The question is which biaxial strain in the (010) plane gives SnS (Pnma) a volume per atom of 22.95 Å³, within 0.04 Å³. Runs at several settings with PBEsol in VASP answer it. For reference, the available settings are -2.4, -1.6, -0.8 and 0 %, and no others.

Starting at 0 %, the calculation gives 23.48 Å³.

So far the result is too high, and stretching a crystal usually gives it more volume. The search therefore continues with -0.8 %, and the value becomes 23.22 Å³.

A linear estimate based on the two most recent runs points to about -1.63 %. Running at the nearest setting, -1.6 %, gives 22.97 Å³.

The value is now close enough to 22.95 Å³, and the search ends after three runs.